The question is at which biaxial strain in the (0001) plane the density of states near the Fermi level of Nb2SeO3 (P3m1) reaches 0.981 states/eV per atom, within 0.006 states/eV per atom. I answered it with LDA calculations in SIESTA 5.4.2. The crystal structures were relaxed beforehand with a different method, PBE+D3(BJ). We can only run at -3, -1.5, 0, +1.5 and +3 %, which means the closest match among those is the best we can report.

At 0 %, the first calculation comes out at 1.002 states/eV per atom. That's too high, and from one run there's no telling which way to go, so the second run is at −1.5 %. It gives 1.030 states/eV per atom.

The linear estimate from the last two runs is about +1.1 %. I used the nearest available setting, +1.5 %, and got 0.994 states/eV per atom. Going by a straight line through the previous two points, the target should be near +2.6 %. At +3 %, the nearest setting on offer, the result is 0.980 states/eV per atom. That sits within the tolerance of the target, so no further runs are needed. Total: four runs.